Locating the target electron affinity in a screen of films with (010) faces that contain selenium

Goal: find which of 10 films with (010) faces that contain selenium has an electron affinity of 3.794 eV, within 0.060 eV. Candidates are calculated one at a time with r2SCAN in the unnamed plane-wave code. Before these calculations, all structures had been relaxed with PBEsol. The band gap of each candidate is known from earlier calculations:

```
candidate          crystal structure    film  band gap (eV)
Pt2TeSe2S(010)                    Cm   3.8 Å          0.743
PdSeS(010)                    Pca2_1   5.7 Å          0.978
Mg5Se2S3(010)                     Cm   8.2 Å          3.630
Bi2Se3(010)                     Pnma   8.2 Å          1.549
HfTiSe4(010)                      Pc  19.4 Å          0.453
ZnBe2CdTe3Se(010)                 Cm   6.2 Å          1.941
Ge4Sn2Te3Se3(010)                 Cm  12.5 Å          0.633
Zn2SeS(010)                       Cm   9.7 Å          2.663
Zn5TeSe2S2(010)                 Imm2   4.0 Å          2.336
Na2CeYSe4(010)                  C2/m   4.2 Å          0.931
```

Earlier results show that for films with (010) faces that contain selenium the band gap and the electron affinity mostly move in opposite directions: a larger band gap, a smaller electron affinity. The choice follows this rule.

Run 1, Zn5TeSe2S2(010): 3.052 eV.

Since the value is too low, we pick Bi2Se3(010), whose band gap is smaller at 1.549 eV. The result is 4.158 eV.

A straight line through the last two results meets the target at a band gap of about 1.808 eV, so we calculate ZnBe2CdTe3Se(010), the nearest remaining at 1.941 eV, and get 3.805 eV.

That matches the target of 3.794 eV, so this crystal is the one sought. The search ends after three runs.